**Lattice parameter c of Si5Sn (Imm2) as a function of pressure**

We determine, with PBEsol calculations in VASP, the pressure that brings the lattice parameter c of Si5Sn (Imm2) to 5.624 Å within 0.002 Å. Calculations are available only at 0, 0.5, 1 and 1.5 GPa.

The first run, at 0.5 GPa, gives 5.612 Å.
Given that pressure usually shortens the lattice parameters and that the present value is too low, the next run uses 0 GPa. Its result is 5.624 Å.
With this result inside the tolerance, the search is complete after two runs.